### Search among crystals that contain magnesium for a crystal with a set mean nearest-neighbour distance

The question addressed is which of 9 crystals that contain magnesium has a mean nearest-neighbour distance of 2.778 Å, within 0.030 Å. The mean nearest-neighbour distance is calculated one candidate at a time with SCAN+rVV10 in VASP. The following table gives the mean atomic mass, already known, for each candidate.

```
candidate   structure  mean atomic mass (u)
MgGaInSe4         R3m                  75.0
Mg2TeSe         I-42d                  63.8
MgTe         wurtzite                  76.0
MgSiO3           Cmcm                  20.1
MgTe         P4_2/mnm                  76.0
MgHg3Se2S2        R3m                 106.0
Mg2ZnTe3        P-3m1                  82.8
MgPt2W         P4/mmm                 149.6
Mg2TiGeO6        C2/m                  26.5
```

The selection is guided by a trend seen in earlier results for crystals that contain magnesium: where the mean atomic mass is higher, the mean nearest-neighbour distance is mostly larger as well.

1. A first calculation was made for Mg2ZnTe3, giving 2.909 Å.
2. That is too high, so the next candidate should have a lower mean atomic mass: Mg2TeSe, with a mean atomic mass of 63.8 u. It gives 2.626 Å.
3. According to a straight line through the last two results, a mean atomic mass of about 74.0 u is needed. The nearest remaining candidate, MgGaInSe4 (75.0 u), gave 2.521 Å.
4. The result for MgGaInSe4 moved away from the target, against the rule of thumb, so the mean atomic mass is evidently not all that counts. The search was continued. Since the result was too low, MgTe (wurtzite) was chosen next for its higher mean atomic mass of 76.0 u. A value of 2.787 Å was obtained.

With this result, the crystal sought is identified, and the search is stopped.